# A worked example: shear strain between [010] and [001] and the mean nearest-neighbour distance of Ti2NiPdSi4 (Pm)

Our question: at what shear strain between [010] and [001] does the mean nearest-neighbour distance of Ti2NiPdSi4 (Pm) reach 2.3592 Å, within 0.0020 Å? We answer it with PET-OMat-S calculations in UPET 0.3.1. Runs are possible at 0, +2.25, +4.5 and +6.75 %, and at no other setting.

Our starting point is +2.25 %. There the value is 2.3894 Å.

We are too high, and one point says nothing about the slope. Next we run at +4.5 %, and get 2.3733 Å.

Fit a straight line to the last two points. The target falls at roughly +6.5 %. So we run at +6.75 %, the nearest setting. We get 2.3582 Å.

That meets the tolerance. No further runs are needed.